# Selection of crystals of space group Pm-3m by elastic constant C44

Question: which of 14 crystals of space group Pm-3m has an elastic constant C44 of 63 GPa, within 4 GPa? Method: PBEsol in GPAW, one candidate per run. Earlier calculations provide these values of the volume per atom:

```
candidate,volume per atom (Å³)
Hf3InN4,11.85
Fe3GeC,10.20
Mn3InC,11.56
Ba3GeS4,29.49
Ti3AuC,14.17
Sr3PbO,26.91
Sr3ZnO4,15.41
Hf3AlC,17.40
Ba3GeO,30.39
Ca3SbCl3,29.12
Zr3TaC4,12.17
Mg3ZnSe4,19.77
TiNb3N4,10.20
Cd3PbTe4,28.31
```

Earlier data on crystals of space group Pm-3m link the volume per atom to the elastic constant C44. A larger volume per atom there mostly means a lower elastic constant C44. This directs the search.

The search starts with Cd3PbTe4. The result is 18 GPa. The value falls short. Moving to a smaller volume per atom, the next candidate is Mg3ZnSe4 (19.77 Å³). It gives 41 GPa. A linear estimate from the last two results gives a volume per atom of about 11.60 Å³. The closest remaining candidate is Mn3InC, at 11.56 Å³. The result is 108 GPa. The last two points, joined by a straight line, reach the target near a volume per atom of 17.07 Å³. Hf3AlC is the nearest candidate left (17.40 Å³). It gives 65 GPa. The search ends with this crystal, after four runs. Its result is within the tolerance.